Search over thickness of a film with (110) faces for a target mean nearest-neighbour distance in Li3Sb (Fm-3m)

For Li3Sb (Fm-3m), the thickness of a film with (110) faces is adjusted until the mean nearest-neighbour distance comes to 2.743 Å, within 0.006 Å. The mean nearest-neighbour distance is calculated with PBE in GPAW. Runs are available only at 4.6, 9.3, 13.9 and 18.5 Å.

The first setting is 4.6 Å. It gives 2.651 Å. The starting setting was the most extreme one available. Its value fell short of the target. Settings on the far side do not exist, so the search moved the other way. With 9.3 Å, the value is 2.718 Å. The step went the right way. It did not reach the target, so 13.9 Å is next. It gives 2.746 Å. The target of 2.743 Å is reached within the tolerance. The search ends here after three runs.